Finding the biaxial strain in the (10-10) plane at which K3NaS2O8 (P-3m1) reaches a chosen mean nearest-neighbour distance

Calculations with optB88-vdW in SIESTA 5.4.2 are used to find out which biaxial strain in the (10-10) plane brings the mean nearest-neighbour distance of K3NaS2O8 (P-3m1) to 1.828 Å, to within 0.001 Å. No settings other than -1.2, 0, +1.2 and +2.4 % can be used in the calculations.

The value at 0 %, the first setting tried, is 1.821 Å. The current result is too low. From physics it is known that stretching a crystal usually moves its atoms apart. Following this, the next run used +2.4 % and gave 1.835 Å. Following a straight line through the last two points, the target should be reached at about +1.2 %. At +1.2 %, the closest setting available, the result is 1.828 Å. This is within the tolerance of the target, so the search ends here.

For reference, the runs described so far are summarised below in the order in which they were done.

<table>
<tr><th>strain (%)</th><th>mean nearest-neighbour distance (Å)</th></tr>
<tr><td>0</td><td>1.821</td></tr>
<tr><td>2.4</td><td>1.835</td></tr>
<tr><td>1.2</td><td>1.828</td></tr>
</table>